### A search among crystals that contain antimony for a crystal with a given longitudinal speed of sound

The question is which of 15 crystals that contain antimony has a longitudinal speed of sound of 3.1 km/s, within 0.1 km/s. We calculate the longitudinal speed of sound for one candidate at a time, with PET-OMat-S in UPET.

The table below lists the mean nearest-neighbour distance of each candidate, known from earlier calculations.

| candidate | structure | mean nearest-neighbour distance (Å) |
|---|---|---|
| Ni2SbBr | P-4m2 | 2.46 |
| Ga7Sb4P3 | R3m | 2.50 |
| Al3Ga3SbAs5 | P3m1 | 2.51 |
| ScGeSbSe4 | Cmme | 2.77 |
| BaMg2PbSb | Pmm2 | 3.09 |
| Ni3Sn2Sb2 | Cm | 2.60 |
| Al2SbP | Pmm2 | 2.48 |
| In3SbP2 | Imm2 | 2.63 |
| Ni3Sn2Sb2 | C2/m | 2.58 |
| Na4Au2SbAs | Amm2 | 2.84 |
| LaFe2SbO6 | R3 | 2.06 |
| GaIn4Sb3As2 | Cm | 2.68 |
| Al3Ga2InSb6 | P3m1 | 2.71 |
| Mn2PbSb | P-6m2 | 2.78 |
| InSb | zinc blende | 2.87 |

Among crystals that contain antimony, a larger mean nearest-neighbour distance mostly goes with a lower longitudinal speed of sound, as earlier results show. We use this to choose which candidate to calculate.

We start with Al2SbP and obtain a longitudinal speed of sound of 5.6 km/s. Since we are above the target, we move to a larger mean nearest-neighbour distance. BaMg2PbSb, at 3.09 Å, gives 3.1 km/s. The calculation for BaMg2PbSb gives 3.1 km/s, which meets the target of 3.1 km/s. In total, two runs were needed.